Al2Ga3InN6 (P-4m2): dependence of the maximum zone-centre phonon frequency without LO shift on biaxial strain in the (110) plane

Calculations with PBE in the unnamed plane-wave code were used to find the biaxial strain in the (110) plane that brings the maximum zone-centre phonon frequency without LO shift of Al2Ga3InN6 (P-4m2) to 755.9 cm⁻¹ within 0.5 cm⁻¹. The computed settings are restricted to -2.25, -1.5, -0.75 and 0 %.

At -0.75 %, the first calculation yields 752.8 cm⁻¹. This is below the target. A single run does not show which direction to take, so a second run was made at -2.25 %, giving 759.1 cm⁻¹. From a straight line through the previous two runs, the target is expected at about -1.49 %. The next run was therefore made at -1.5 % and gives 756.0 cm⁻¹. This is within the tolerance, and the search ends after three runs.